### Picking a crystal with a given shear modulus from crystals of the CsCl type

This search goes through 8 crystals of the CsCl type to find one with a shear modulus of 16.2 GPa, within 3.0 GPa. The shear modulus is calculated for one candidate at a time, using SCAN in VASP.

For each candidate, the volume per atom is already known from earlier calculations:

\begin{tabular}{lr}
\hline
candidate & volume per atom (Å³) \\
\hline
HfRu & 16.433 \\
ScAg & 19.533 \\
CdAg & 18.471 \\
CaPd & 21.366 \\
CuPd & 13.039 \\
ZrRu & 17.267 \\
AlPd & 13.938 \\
MgAg & 17.517 \\
\hline
\end{tabular}

Among crystals of the CsCl type, a larger volume per atom has mostly gone together with a lower shear modulus in earlier results, which helps guide the choice here.

First up is MgAg, with a shear modulus of 37.1 GPa.

To bring the value down, we choose a crystal with a larger volume per atom, namely ScAg (19.533 Å³). The result is 37.7 GPa.

ScAg does not follow the rule of thumb: its result moved away from the target. So the volume per atom is not everything, and we continue. To bring the value down, we choose a crystal with a larger volume per atom, namely CaPd (21.366 Å³). The result is 17.6 GPa.

This is close enough to the target of 16.2 GPa, so the search ends with this crystal after three runs.